Target: a mean nearest-neighbour distance of 2.557 Å for Ga2In2SbAs3 (R3m), within 0.001 Å. Calculations with PBEsol in Quantum ESPRESSO search over strain along [0001] under uniaxial stress. Available settings for runs: -1.5, -0.75, 0, +0.75 and +1.5 %, and none in between.

A first calculation at 0 % yields 2.544 Å. The value so far is too low. Since stretching a crystal usually moves its atoms apart, the next run uses +0.75 %, which gives 2.550 Å. The last two runs, joined by a straight line, point to about +1.63 %. +1.5 % is the closest available and gives 2.557 Å. The result lies within tolerance, and the search is complete after three runs.